### Searching among crystals that contain lithium for a chosen minimum direct gap

This search runs through 15 crystals that contain lithium, one calculation at a time, until one has a minimum direct gap of 2.74 eV, within 0.10 eV. All calculations use HSE06@PBE in GPAW. These calculations start from structures that had already been relaxed, using PBEsol rather than the method applied here.

The mean atomic mass needs no new calculation, since it is known for every candidate. Here it is.

```
candidate	structure	mean atomic mass (u)
Li2NbAsO6	R3	27.77
LiNbO3	R-3	29.57
LiBiO3	R-3	52.78
Li6HS2I	C2	23.37
KLiTa2O6	R32	50.39
Li2TaNbO6	I4mm	38.37
Li2HfWO6	P4/m	47.22
NaLiAl2S4	C222_1	26.52
Li7SbO6	R3	19.02
NaLiGa2Se4	C222_1	60.66
KLiBi2O6	R32	56.00
LiGaC	P6_3/mmc	29.56
Li3SbO4	I4/mmm	25.82
Ba2LiReO6	Fm-3m	56.38
Li8PbO6	R-3	23.91
```

Among crystals that contain lithium, a higher mean atomic mass has mostly gone together with a smaller minimum direct gap in earlier results, and the search makes use of this.

Starting with KLiBi2O6, we find a minimum direct gap of 0.90 eV.

The last result lies below the target, which calls for a lower mean atomic mass. The candidate Li2TaNbO6, at 38.37 u, yields 3.95 eV.

A straight line through the last two results puts the target at a mean atomic mass of about 45.36 u. Of the candidates left, Li2HfWO6 comes nearest (47.22 u), and it gives 4.06 eV.

With Li2HfWO6, the value went the wrong way despite the rule of thumb. Clearly the mean atomic mass is not the only factor, and the search continues. To bring the value down toward the target, we take LiBiO3, with a higher mean atomic mass of 52.78 u. Its result is 2.77 eV.

That result lies within the tolerance, which makes this crystal the one being sought. The search ends after four runs.